At which strain along [110] under uniaxial stress does InCdTeSe (P4/mmm) have a density of 6.671 g/cm³? A deviation of up to 0.010 g/cm³ is accepted. The search uses PBE+D4 calculations run in CP2K 2026.2. The set of accessible settings is limited to 0, +1.5, +3 and +4.5 %.

The first setting is 0 %. It yields 6.859 g/cm³. The current value is too high. It is known that stretching a crystal usually lowers its density. The next setting is chosen on that basis. The run uses +3 %. It gives 6.732 g/cm³. By a straight line through the last two points, the target lies near +4.4 %. +4.5 % is the nearest setting available. It yields 6.668 g/cm³. This lies within the tolerance. The search ends after three runs.